For RbLaO2 (R-3m), the volume per atom should reach 18.024 Å³, within 0.100 Å³. The pressure needed is found with LDA in CP2K. Calculations are available only at 0, 2.5, 5 and 7.5 GPa.

A first run at 2.5 GPa yields 18.326 Å³. So far the result is too high, and pressure lowers the volume per atom. The search therefore continues with 7.5 GPa, giving 17.429 Å³. The last two runs, joined by a straight line, point to about 4.2 GPa. At 5 GPa, the nearest available setting, the value is 17.846 Å³. The search ends without a match. Settings 2.5 GPa and 5 GPa are neighbours whose results enclose 18.024 Å³, yet both miss the tolerance. The best available is 5 GPa (17.846 Å³), and interpolating between the two gives about 4.1 GPa.

Below, each run appears in the order in which it was made.

| pressure (GPa) | volume per atom (Å³) |
|---|---|
| 2.5 | 18.326 |
| 7.5 | 17.429 |
| 5 | 17.846 |